Which of 14 crystals that contain bismuth has a band gap of 3.34 eV, within 0.09 eV? The candidates are calculated one by one with GLLB-SC in GPAW 26.7.0. The calculations were performed on structures relaxed beforehand with PBE.

The table below lists the candidates together with their mean atomic masses, which are already known.

| candidate | structure | mean atomic mass (u) |
|---|---|---|
| CuBiS2 | Pnma | 84 |
| CdBi2S4 | I-42d | 94 |
| Ag6BiSbSe6 | R3 | 104 |
| KSrTiBiO6 | F-43m | 48 |
| Na2Bi2SO3 | Imm2 | 68 |
| Zr2Rh2BiSb | R3m | 120 |
| KLi6BiO6 | R-3m | 28 |
| KBiS2 | R-3m | 78 |
| Li2NbBiO6 | R-3 | 41 |
| BaCdBiF | P4/nmm | 119 |
| K2CuBiBr6 | Fm-3m | 83 |
| Ba2TaBiO6 | Pmm2 | 76 |
| NaBiO2 | P6_3/mmc | 66 |
| AlBiO3 | R3m | 57 |

Among crystals that contain bismuth, a higher mean atomic mass has mostly gone with a smaller band gap in earlier results, and the search makes use of this.

1. The first candidate is KBiS2, whose band gap comes out as 2.84 eV.
2. As the value falls short of the target, the next candidate is chosen with a lower mean atomic mass. This is NaBiO2 (66 u), which yields 1.97 eV.
3. The result for NaBiO2 does not follow the rule of thumb, as it moved away from the target. The mean atomic mass is therefore not all that matters, and the search is continued. Since the value is too low, a candidate with a lower mean atomic mass follows, namely KLi6BiO6 with 28 u. The calculation gives 3.38 eV.

This crystal is the one looked for, and no further candidates need to be examined.